For RuSi (P2_13), the share of Si replaced by Ge is varied until the volume per atom reaches 13.014 Å³ within 0.060 Å³, with each run calculated by PBEsol in the unnamed code. The choice is limited to 0, 25, 50, 87.5 and 100 %, because runs were possible only at these settings.

We start at 100 %, which gives 14.081 Å³. With the first run at the limit of the range and its value too high, only the settings on the far side were left to try. 87.5 % came next and gave 13.935 Å³. A straight line through the last two runs reaches the target at about 9 %. The nearest available setting is 0 %, which gives 12.892 Å³.

Since the results at 0 % and 87.5 % are on opposite sides of the target, 50 % is tried next and gives 13.494 Å³. Between 0 % and 50 % the result passes the target, and a run at 25 % within this range gives 13.197 Å³. No available setting meets the target. The results for 0 % and 25 % enclose 13.014 Å³, yet both lie outside the tolerance. Of these, 0 % comes closest with 12.892 Å³. Interpolating in a straight line gives about 10 % for the setting that would match.